Using PBE in the unnamed plane-wave code, the formation energy was calculated for one candidate at a time, to find which of 8 crystals of 5 elements reaches -1.66 eV/atom, within 0.09 eV/atom.

Below, each candidate is listed with its mean nearest-neighbour distance as found in earlier calculations.

\begin{tabular}{lr}
\hline
candidate & mean nearest-neighbour distance (Å) \\
\hline
CaLaAgTeO6 (F-43m) & 2.1669 \\
Zn2Hg2TeSe2S (R3m) & 2.5348 \\
AlGaIn3Sb3N2 (Cm) & 2.2821 \\
AlGaIn3As3N2 (Cm) & 2.2132 \\
ZrHfTi2N4O2 (P1) & 1.9642 \\
YScAlBiO6 (R3) & 2.0503 \\
HfTiInCuO6 (R3) & 1.9960 \\
ZnCd8Hg3Se10S2 (P1) & 2.6088 \\
\hline
\end{tabular}

Among crystals of 5 elements, a larger mean nearest-neighbour distance has mostly gone with a higher formation energy in earlier results, and the search uses this.

The first candidate is AlGaIn3As3N2, whose formation energy comes out at -0.14 eV/atom. Above the target, so the search turns to a smaller mean nearest-neighbour distance. For HfTiInCuO6, with a mean nearest-neighbour distance of 1.9960 Å, the result is -2.27 eV/atom. Drawing a straight line through the two most recent results gives a mean nearest-neighbour distance of roughly 2.0582 Å. Among those left, YScAlBiO6 (2.0503 Å) is nearest, and its result is -2.68 eV/atom. Contrary to the rule of thumb, YScAlBiO6 took the value further from the target. The mean nearest-neighbour distance is evidently not the only factor, so the search carries on. Since the value is too low, the next candidate should have a larger mean nearest-neighbour distance. That is CaLaAgTeO6, at 2.1669 Å, and it yields -1.66 eV/atom. That matches the target of -1.66 eV/atom, and the search ends with this crystal.